The task is to find the biaxial strain in the (001) plane at which Zr2HfTiO8 (Cmmm) has a volume per atom of 12.06 Å³, to within 0.02 Å³. The calculations use PBE in CP2K 2026.2. The data set covers the settings -3, -2, -1 and 0 % and no others.

The first run, at 0 %, gives 12.38 Å³. Because stretching a crystal usually gives it more volume, a result that is too high tells us which side to search on. The next run uses -2 % and gives 12.06 Å³. This meets the target within the tolerance, and the search stops after two runs.